**Matching a wanted band gap among crystals of three elements**

This report tracks a search among 13 crystals of three elements for a band gap of 1.958 eV within 0.100 eV, using HSEsol in VASP, one candidate per run. Relaxation of the structures was done earlier, with r2SCAN. The candidates and their known mean atomic masses are listed below.

| candidate | structure | mean atomic mass (u) |
|---|---|---|
| HfAu2Sn | Heusler | 173 |
| Zn4CdO5 | I-4m2 | 45 |
| Ge3Te2Se | I4/mmm | 92 |
| AlInAs2 | P3m1 | 73 |
| Ga4Sb3As | Cm | 90 |
| In3As2N | I-4m2 | 85 |
| TaNb3P4 | C2 | 73 |
| In5As3P2 | Imm2 | 86 |
| Cd2Pb3Se5 | C2/m | 124 |
| Hf2N2O | C2/m | 80 |
| Sn5Te3Se2 | R-3m | 113 |
| Al2AsP | Pm | 40 |
| GeSnO4 | P6_3mc | 43 |

Earlier results for crystals of three elements show that those with a higher mean atomic mass mostly have a smaller band gap. This guides the choice.

1. Starting with Zn4CdO5, we obtain a band gap of 1.764 eV.
2. This is too low, so next is a crystal with a lower mean atomic mass: Al2AsP, with 40 u. It gives 1.963 eV.

This is the crystal that was looked for, and the search ends.